Matching a required shear modulus within a set of crystals of space group P4/mmm

The task was to find which of 11 crystals of space group P4/mmm has a shear modulus of 83.9 GPa, within 5.0 GPa. The shear modulus was calculated for one candidate at a time with optB88-vdW in SIESTA 5.4.2.

The formation energy of each candidate was already known from earlier calculations and is listed below.

```
candidate  formation energy (eV/atom)
ReTcO6                        −1.7840
SrZnO2                        −2.3116
La2PN                         −1.4215
Rb2Sn2O5                      −1.6302
Y2PN                          −1.6673
HfGeN2                        −0.8595
Li5AgSO2                      −1.5985
ZrHfN2                        −2.1787
Li2PbAsN                      −0.2074
ZrTiN2                        −2.1433
SrCuO2                        −2.0579
```

Among crystals of space group P4/mmm, earlier data showed formation energy and shear modulus mostly moving in opposite directions: a higher formation energy usually meant a lower shear modulus. Candidates were picked accordingly.

1. The first candidate was ZrTiN2, with a shear modulus of 162.6 GPa.
2. The value was above the target. HfGeN2 followed, with a higher formation energy of −0.8595 eV/atom, and yielded 84.7 GPa.

This crystal matched the requirement, and the search ended after two runs.